Tuning the band gap of LiCuO2 (C2/m) by pressure

Search over pressure for LiCuO2 (C2/m). Target band gap: 0.367 eV within 0.006 eV. Each run is a PBE calculation in ABINIT. Geometry relaxation was done separately, using PBEsol. The available settings are 0, 2.5, 5 and 10 GPa. No others can be run.

Run 1, at 10 GPa: 0.245 eV.

Run one was at an extreme setting. The value was below the target. Only one direction is left to search. 2.5 GPa was tried next. Result: 0.364 eV. This is within the tolerance. The search ends here.